**Dependence of the maximum atomic spin moment of Co2Cu3 (R-3m) on biaxial strain in the (0001) plane**

The question was at which biaxial strain in the (0001) plane the maximum atomic spin moment of Co2Cu3 (R-3m) comes to 1.54 μB, within 0.01 μB. We answered it with PBEsol calculations in FLEUR. Runs can be performed at -3, -1.5, 0 and +1.5 %, and at no other setting.

The first run, at +1.5 %, gave 1.58 μB. Starting at the limit of the range, the first run gave too high a value. The remaining settings all lie on one side of it. Of these, -1.5 % comes next. Its run gives 1.54 μB. This lies within the tolerance of the target value. No further runs are needed.